**Adjusting biaxial strain in the (0001) plane to reach a specified elastic constant C33 in AlBN2 (R3m)**

Which biaxial strain in the (0001) plane gives AlBN2 (R3m) an elastic constant C33 of 634.1 GPa, to within 4.0 GPa? This is determined by calculations with PBEsol in Quantum ESPRESSO. Calculations are limited to -1.6, -0.8, 0, +0.8 and +1.6 %.

A first calculation at 0 % yields 673.0 GPa. Since one run cannot show the direction, and the value is above the target, the next run is at -1.6 %. It yields 714.0 GPa.

The last two results, joined by a straight line, reach the target at about +1.52 %. At +1.6 %, the nearest available setting, the result is 634.0 GPa. This matches the target within tolerance. Three runs in total.